Target minimum direct gap among crystals that contain calcium

The question here is which of 9 crystals that contain calcium has a minimum direct gap of 3.0 eV, to within 0.1 eV. We calculate the minimum direct gap for one candidate at a time with PBEsol in Quantum ESPRESSO. For the structures, we used geometries relaxed with PBE.

The following table lists the candidates together with their mean atomic mass, known beforehand.

| candidate | mean atomic mass (u) |
|---|---|
| CaLiLaHf3O9 (P3m1) | 57.7 |
| Ca2TeSe (R-3m) | 71.7 |
| CaZrAl2O6 (R32) | 28.1 |
| CaZn2As2 (P-3m1) | 64.1 |
| Ca2ScTaO6 (Pmm2) | 40.2 |
| Sr2CaHf2O7 (I4mm) | 57.0 |
| Ca2ZrHfO6 (P4/mmm) | 44.6 |
| CaF2 (fluorite) | 26.0 |
| CaZr2PbO6 (P4/mmm) | 52.6 |

In earlier work on crystals that contain calcium, the minimum direct gap has generally been smaller where the mean atomic mass is higher, so we pick candidates with that in mind.

1. The search begins with CaZrAl2O6, giving 3.7 eV.
2. The result is too high. Choosing a higher mean atomic mass, we take Ca2ScTaO6, whose mean atomic mass is 40.2 u, and get 3.1 eV.

That matches the target of 3.0 eV, and the search stops after two runs.